The question addressed here is which of 12 films that contain selenium reaches an ionisation energy of 4.808 eV, with a tolerance of 0.060 eV. It is answered by calculating the ionisation energy with PBE in GPAW 26.7.0, candidate by candidate. Previous calculations give the following values of the mean nearest-neighbour distance for the candidates.

```
candidate          crystal structure                    film  mean nearest-neighbour distance (Å)
Zn2CdSe2S(010)                    Cm                   4.1 Å                                2.360
Cd2SeS(11-20)                   P3m1                   8.6 Å                                2.539
ZnHg2SeS2(11-20)                P3m1                   4.2 Å                                2.419
LiInSe2(010)                  Pna2_1                   8.6 Å                                2.540
Pb5SeS4(010)                    C2/m                   8.6 Å                                2.763
Cs2Se3(100)                   Cmc2_1                   4.1 Å                                2.814
Ge2SnTe2Se(11-20)               P3m1                   4.2 Å                                2.731
Si3Se2O4(100)                      –  8 Å, Se at the surface                                1.769
Cd5Te2Se3(100)                  Imm2                   4.5 Å                                2.638
Zn3CdHg2Se6(010)                  Cm                   6.3 Å                                2.485
GePbSe2(110)                  P4/mmm                   9.0 Å                                2.848
Zn3Te2Se(11-20)                 P3m1                   6.4 Å                                2.529
```

Among films that contain selenium, earlier results indicate that a larger mean nearest-neighbour distance mostly goes with a lower ionisation energy. The choice of candidates follows this trend. The first candidate is GePbSe2(110), whose ionisation energy comes out as 4.452 eV. With the value too low, Cd5Te2Se3(100) is chosen next for its smaller mean nearest-neighbour distance of 2.638 Å. The calculation returns 5.609 eV. A straight line through the last two results puts the target at a mean nearest-neighbour distance of about 2.783 Å. Among the remaining candidates, Pb5SeS4(010) comes nearest, with 2.763 Å, and it gives 4.675 eV. The straight line defined by the last two results meets the target at a mean nearest-neighbour distance of approximately 2.745 Å. The next calculation is therefore for Ge2SnTe2Se(11-20), whose mean nearest-neighbour distance of 2.731 Å is the closest available, and it gives 4.769 eV. This crystal therefore meets the target of 4.808 eV within the tolerance and is the one sought.